# Finding the right shear modulus among crystals that contain cadmium

We look for a shear modulus of 31.1 GPa, within 1.0 GPa, among 9 crystals that contain cadmium. The shear modulus is calculated with r2SCAN in VASP, one candidate at a time. First, the mean nearest-neighbour distance of every candidate. Earlier calculations give these values:

| candidate | structure | mean nearest-neighbour distance (Å) |
|---|---|---|
| InCdPS | R3m | 2.5357 |
| In2CdSiAs4 | I-42m | 2.4726 |
| CdSiAs2 | I-42d | 2.4366 |
| In2CdSnAs4 | I-42m | 2.6338 |
| Cd2SnO4 | Imma | 2.1190 |
| BeCdGe2As4 | I-4 | 2.3748 |
| Cd3HgSeS3 | P3m1 | 2.5682 |
| Cd4TeSe3 | Pmm2 | 2.6814 |
| HgCdTe2 | P-4m2 | 2.8417 |

To choose, we use what earlier results show for crystals that contain cadmium. Those with a larger mean nearest-neighbour distance mostly have a lower shear modulus.

1. We start with In2CdSnAs4. The result is 27.2 GPa.
2. This is too low, so we go to a crystal with a smaller mean nearest-neighbour distance. That is Cd3HgSeS3, with 2.5682 Å. Its result is 16.0 GPa.
3. This is further from the target than before, even though Cd3HgSeS3 was chosen by the rule of thumb. Clearly the mean nearest-neighbour distance is not the only thing that matters. We keep going. We are below the target. So we look for a smaller mean nearest-neighbour distance. BeCdGe2As4, at 2.3748 Å, gives 41.7 GPa.
4. The linear estimate from the last two results is a mean nearest-neighbour distance of about 2.4546 Å. In2CdSiAs4, at 2.4726 Å, is the nearest one left. Its result is 31.5 GPa.

It meets the target within the tolerance. We have found our crystal.